This section determines the pressure at which BiClO (P4/nmm) attains a band gap of 2.658 eV, with a tolerance of 0.007 eV. All runs use PBE+D3(BJ) in CP2K 2026.2. Only the settings 0, 2, 4 and 6 GPa can be computed.

At 0 GPa, the calculation yields 2.523 eV. With the first run at the edge of the range and its value too low, one side of the range is closed. The next run is at 2 GPa. Its value is 2.591 eV.

By a linear estimate, the target lies at about 4.0 GPa. The closest setting we can use is 4 GPa, which gives 2.634 eV. A linear estimate from the last two runs puts the target near 5.1 GPa. We run at 6 GPa, the closest available setting, and obtain 2.658 eV. This lies within the tolerance. The search ends here.

The runs discussed so far are summarised in the table below, in the sequence in which they were performed.

```
pressure (GPa)  band gap (eV)
0                       2.523
2                       2.591
4                       2.634
6                       2.658
```